At which biaxial strain in the (0001) plane does the in-plane stress of ZrHf2Ti2N5 (R3m) reach −7.2 GPa, within 0.7 GPa? Calculations with PET-OMat-S in UPET answer this. Calculations are available only at the following settings: -1.5, -0.75, +0.75 and +1.5 %.

A first run at +0.75 % yields 3.2 GPa.
The value so far is too high. Since more stretching needs more tensile stress, the next setting should lie on the side this indicates, so we try −0.75 %. It gives −3.4 GPa.
A straight line through the last two runs reaches the target at about −1.61 %. The nearest available setting is −1.5 %, which gives −6.9 GPa.
This is within the tolerance of the target, so the search ends here.